**Finding the biaxial strain in the (10-10) plane that sets the mean nearest-neighbour distance of Ni3Sn2S2 (R-3m)**

At which biaxial strain in the (10-10) plane does the mean nearest-neighbour distance of Ni3Sn2S2 (R-3m) reach 2.3375 Å, within 0.0006 Å? Calculations with PET-OMat-S in UPET answer this. The choice of setting is limited to -1, -0.5, 0, +0.5 and +1 %.

First run: 0 %. Result: 2.3426 Å.

So far the value is too high. Since stretching a crystal usually moves its atoms apart, we move to -1 %. The result is 2.3319 Å.

A straight line through the last two runs reaches the target at about -0.48 %. The nearest available setting is -0.5 %. It gives 2.3374 Å.

The value lies within the tolerance, so we stop.